The task is to find, among 15 crystals of four elements, one whose minimum direct gap is 3.83 eV to within 0.10 eV. Each candidate is calculated separately with HSE06+D3(BJ)-ATM in the unnamed code. The geometry of each crystal was taken from a previous relaxation with PBE.

We already know the mean atomic mass of each candidate. The values are these:

| candidate | mean atomic mass (u) |
|---|---|
| ScAlGa2N4 (Pm) | 33.43 |
| GaCuSeS (Cc) | 61.08 |
| Y2ScGaN4 (R-3m) | 43.56 |
| LiLaTiO4 (P4/nmm) | 36.82 |
| HfPtSe2S2 (Imm2) | 99.27 |
| AlGa4In3P8 (Pm) | 56.13 |
| YAlGa2N4 (Pm) | 38.92 |
| ZnCdTeSe (R3m) | 96.09 |
| MgZn2Cd2S5 (R3m) | 54.02 |
| Y2ScAlN4 (R-3m) | 38.22 |
| AlGaIn5N7 (R3m) | 54.92 |
| CsCuAuCl3 (Ama2) | 83.30 |
| K2LuAgCl6 (Fm-3m) | 57.37 |
| ZrTiN2O (Cc) | 36.62 |
| Y2ScInN4 (R-3m) | 49.20 |

The choice is guided by earlier results for crystals of four elements, in which a higher mean atomic mass mostly comes with a smaller minimum direct gap. Our first choice is AlGa4In3P8, and its minimum direct gap is 1.87 eV. To bring the value up, we pick a crystal whose mean atomic mass is lower: ZrTiN2O, at 36.62 u. The result is 2.97 eV. The result is below the target. We therefore turn to a crystal with a lower mean atomic mass, namely ScAlGa2N4 (33.43 u), and obtain 3.80 eV. This crystal meets the target of 3.83 eV within the tolerance, so it is the one we wanted.